A screen of crystals of space group Pmm2 by Fermi velocity

This page records a search among 14 crystals of space group Pmm2 for a Fermi velocity of 4.15 ×10⁵ m/s (tolerance 0.10 ×10⁵ m/s). Each candidate was calculated individually with r2SCAN as implemented in the unnamed code.

The table below gives, for each candidate, the volume per atom obtained in earlier calculations.

\begin{tabular}{lr}
\hline
candidate & volume per atom (Å³) \\
\hline
NbWC2 & 11.0 \\
CuPtMo2 & 14.5 \\
TaWC2 & 10.9 \\
PtIrWMo & 15.0 \\
VWC2 & 9.8 \\
ZrNbCN & 12.1 \\
AgIrW2 & 15.4 \\
AlGaSbN & 18.5 \\
NbMoN2 & 10.5 \\
TiAl3 & 16.0 \\
AlAsPN & 15.7 \\
Nb2CN & 11.2 \\
WMoSiN & 12.8 \\
NiPdSi2 & 12.8 \\
\hline
\end{tabular}

Among crystals of space group Pmm2, a larger volume per atom has in earlier results mostly gone together with a higher Fermi velocity, and the search makes use of this. The first candidate is Nb2CN, whose Fermi velocity comes out as 3.78 ×10⁵ m/s. To raise the result, a candidate with a larger volume per atom is needed. ZrNbCN, at 12.1 Å³, gives 3.15 ×10⁵ m/s. With ZrNbCN, the result departed from the target despite the rule of thumb. Other factors besides the volume per atom evidently play a part, and the search goes on. To raise the result, a candidate with a larger volume per atom is needed. CuPtMo2, at 14.5 Å³, gives 4.09 ×10⁵ m/s. Since the value is within the tolerance, this crystal is identified as the one sought, and no further candidates need to be examined.